This search targets a Debye temperature of 235.98 K (within 10.00 K) among 13 crystals of space group P3. I calculate candidates one by one with PET-OMat-S in UPET. The mean atomic mass is already known for every candidate and is listed below.

```
candidate         mean atomic mass (u)
ZrSi5SnC5                         34.2
Ca3Ag3AsP2                        64.5
Ta3VCr2C6                         64.2
Sc3Al3GaIn4BN12                   38.5
TaSi5SnC5                         41.7
MgBe4CdTe6                        78.2
Ni3SeS                            57.4
Si5SnPbC5                         43.9
Al5GaAsPN4                        30.5
Si5GeSnC5                         32.7
Sc3Al3Ga3In2BN12                  34.7
TaNbVN3                           61.1
Sc3Al3Ga2In3BN12                  36.6
```

Since earlier results for crystals of space group P3 mostly pair a higher mean atomic mass with a lower Debye temperature, I use the mean atomic mass to pick which candidate to try. A first calculation for Ni3SeS yields 359.25 K. The result exceeds the target. I therefore choose Ca3Ag3AsP2, whose mean atomic mass is higher at 64.5 u, and obtain 328.05 K. With the result above the target, I move to MgBe4CdTe6, whose mean atomic mass of 78.2 u is higher. The calculation gives 238.74 K. The value agrees with 235.98 K within the tolerance, so this crystal is the answer to the search.